For MgZnTeSe (Pmm2), I want to know at which biaxial strain in the (001) plane the maximum zone-centre phonon frequency without LO shift equals 278.98 cm⁻¹ to within 0.40 cm⁻¹. I run GPAW 26.7.0 with PBEsol at a series of settings to find out. My runs are restricted to 0, +0.5, +1 and +1.5 %.

At 0 % I get 284.46 cm⁻¹. Since the first value, taken at one end of the available settings, was too high, the remaining candidates all lie on a single side. Next comes +0.5 %, and it gives 281.76 cm⁻¹. Fitting a line to the last two runs puts the target at about +1.01 %, so I went to +1 % as the nearest setting. It gives 279.04 cm⁻¹. This is within the tolerance, so I stopped the search after three runs.